Among 12 crystals that contain tantalum, I searched for one with a formation energy of -0.82 eV/atom, within 0.09 eV/atom. The calculations used PBE in the unnamed plane-wave code, one candidate per run. Below is the mean atomic mass of each candidate, known before the search.

```
candidate           mean atomic mass (u)
TaNbO4 (Cmmm)                         56
TaO2 (Pbca)                           71
HfTa2Si3C6 (P3m1)                     58
TiTaMo4 (Amm2)                       102
Ca2TaInO6 (P4/mmm)                    47
Ta2NbCN2 (Pm)                         82
Ta2VB6 (R-3m)                         53
KTa2AgO6 (P4/mmm)                     60
Ta2NbGe6 (C222)                       99
TaTeS (F-43m)                        114
TaVO5 (Pm)                            45
TaWSe8 (P422)                        100
```

For crystals that contain tantalum, earlier results link the two properties. Those with a higher mean atomic mass mostly have a higher formation energy. I picked candidates on that basis.

The search began with TaTeS. That gives -0.66 eV/atom. The result is above the target. I moved to a crystal with a lower mean atomic mass, TiTaMo4 with 102 u. It comes out at -0.12 eV/atom. With TiTaMo4, the rule of thumb failed. Other factors besides mean atomic mass matter here. Since the value is above the target, Ta2NbCN2 follows, with its lower mean atomic mass of 82 u. It gives -0.87 eV/atom. Ta2NbCN2 reaches -0.87 eV/atom, close enough to -0.82 eV/atom. It took three runs in total.